How the pressure was adjusted to set the mean nearest-neighbour distance of Mg2Sn (antifluorite)

Our goal was a mean nearest-neighbour distance of 2.864 Å, within 0.002 Å, for Mg2Sn (antifluorite). The question was which pressure gave this, and we found out by calculation with LDA in GPAW 26.7.0. We restricted ourselves to 0, 0.5, 1 and 2 GPa, because no calculations could be carried out at any other setting.

Our first run was at 0 GPa. It gave 2.884 Å. We were too high at this stage. Since pressure usually brings the atoms closer together, we moved to 0.5 GPa, on the side that should correct this. That run gave 2.874 Å.

From the last two points, a straight line gave about 1.00 GPa for the target. The nearest available setting was 1 GPa. It gave 2.864 Å. That result fell within the tolerance of the target, and we ended the search after three runs.